Selecting one of the antimony-doped crystals by maximum gap near the Fermi level

This section records a search among 14 antimony-doped crystals for one with a maximum gap near the Fermi level of 1.485 eV, within 0.060 eV. Each candidate was calculated in turn with PBEsol in VASP 6.6.1.

I start from the changes in volume per atom obtained in earlier calculations, which the table below gives for each candidate.

```
candidate   crystal structure                                                              defect  change in volume (%)
Mg2GeSnO6                  R3                                          Sb-doped, cell of 40 atoms                   4.6
ZnCd4Te5                  R3m                                          Sb-doped, cell of 30 atoms                  -0.3
MgZnO2                     Pm                                          Sb-doped, cell of 24 atoms                   4.0
CaLi2GeSO3                 Cm                                          Sb-doped, cell of 32 atoms                   3.5
MgZn2O3                 P-3m1  Sb-doped, +3% biaxial strain in the (0001) plane, cell of 24 atoms                   3.9
GeCS4                     I-4                                          Sb-doped, cell of 30 atoms                   2.6
MgCr2O4              I4_1/amd                                          Sb-doped, cell of 28 atoms                   4.5
Be3CdSe3S                 R3m                                          Sb-doped, cell of 32 atoms                   2.6
Si3N4                    P31c                                          Sb-doped, cell of 28 atoms                   4.8
Zn4CdSe4S                 R3m                                          Sb-doped, cell of 30 atoms                   2.8
SiO2                 P4_12_12                                          Sb-doped, cell of 24 atoms                   5.2
InGaZnO4                  R3m                                          Sb-doped, cell of 28 atoms                   4.7
Si9Ge                     I-4                                          Sb-doped, cell of 30 atoms                   1.6
Si3Ge3N8                   C2                                          Sb-doped, cell of 28 atoms                   3.6
```

I relied on a trend seen in earlier results for antimony-doped crystals: where the change in volume per atom is larger, the maximum gap near the Fermi level is mostly larger as well.

1. I started with Sb-doped Mg2GeSnO6, which gives 1.763 eV.
2. The result lies above the target, so the next candidate was Sb-doped MgZnO2, with a smaller change in volume per atom of 4.0 %. Its result is 1.451 eV.

This crystal meets the target of 1.485 eV, and I ended the search here.